Which of these 10 crystals that contain boron has a formation energy of −0.5759 eV/atom, give or take 0.0500 eV/atom? We work through them one by one with r2SCAN+rVV10 runs in VASP 6.6.1. Earlier calculations give the volume per atom for all candidates, collected in this table.

| candidate | volume per atom (Å³) |
|---|---|
| InBP2 (P-4m2) | 17.7 |
| B3AsN2 (R32) | 13.2 |
| GaBSb2 (P-6m2) | 28.0 |
| Al3B3Sb2N4 (P3m1) | 12.4 |
| AlBSbAs (Pmm2) | 20.7 |
| GaBN2 (Pmma) | 11.6 |
| ScBN2 (Pmma) | 10.0 |
| B3SbN2 (R32) | 14.6 |
| MgAgBO3 (P6_3/mmc) | 10.4 |
| Al2B4P3N3 (Amm2) | 14.0 |

For crystals that contain boron, past results show volume per atom and formation energy mostly rising together: a larger volume per atom, a higher formation energy. That steers the search.

We started with ScBN2. Its formation energy comes out at −1.0524 eV/atom.

Too low, so we chose B3AsN2, with a larger volume per atom of 13.2 Å³. It gives −0.6041 eV/atom.

So this crystal is the one the search was after. Done after two runs.